Problem: at which biaxial strain in the (0001) plane does the mean nearest-neighbour distance of CrAgS2 (R3m) reach 2.362 Å, within 0.001 Å? Calculations with PBEsol in the unnamed plane-wave code answer this. Only the following settings are available for calculation: -2, -1, 0, +1 and +2 %.

At 0 %, the first run yields 2.374 Å.

The last result is too high, and stretching a crystal usually moves its atoms apart. Accordingly, −1 % is tried next. It yields 2.368 Å.

Fitting a straight line to the last two runs gives roughly −2.0 %. The closest setting is −2 %, where the value is 2.362 Å.

With 2.362 Å at −2 %, the condition is fulfilled after three runs.